Finding the strain along [100] under uniaxial stress that gives SrZn2Ge2 (I4/mmm) a chosen uniaxial stress

For SrZn2Ge2 (I4/mmm), the uniaxial stress should reach -1.479 GPa, within 0.200 GPa. The task is to find the strain along [100] under uniaxial stress at which this happens. Each run is a PBEsol calculation in the unnamed code. Results can be computed for -2, -1, +1 and +2 %, but not for any other setting.

At -1 %, the first run gives -0.911 GPa. So far the result is too high. Since more stretching needs more tensile stress, the next setting should be -2 %. The run with -2 % gives -1.936 GPa. Between -2 % and -1 % there is no further setting. The target of -1.479 GPa lies between their two results. Still, both are outside the tolerance. Of the two, -2 % comes closest with -1.936 GPa. A linear estimate gives about -1.6 % for the target.